This part records a search among 10 crystals of space group P6_3/mmc for a density of 2.3 g/cm³, within 0.2 g/cm³. Each candidate was calculated on its own with PBEsol in the unnamed code.

Each candidate is listed below with its mean atomic mass, known in advance.

```
candidate  mean atomic mass (u)
Si                         28.1
AlCu3                      54.4
CdSe                       95.7
Ni3Sn                      73.7
Hf2CS                     100.3
VIr3                      156.9
NbN                        53.5
Se                         79.0
Co2Si                      48.7
WSe2                      113.9
```

The choice of candidates follows earlier results for crystals of space group P6_3/mmc: there, those whose mean atomic mass is higher mostly have a density that is higher as well. For the first candidate, CdSe, I obtained 5.9 g/cm³. That is too high, so I moved to a crystal with a lower mean atomic mass: Ni3Sn, at 73.7 u. It gave 9.8 g/cm³. Against the rule of thumb, Ni3Sn took the value further from the target. The mean atomic mass evidently does not decide everything, but I continued the search. To bring the value down, I turned to a crystal with a lower mean atomic mass. That was Si, at 28.1 u, which gave 2.3 g/cm³. That matches the target of 2.3 g/cm³ within the tolerance, which makes this crystal the one sought. The search took three runs.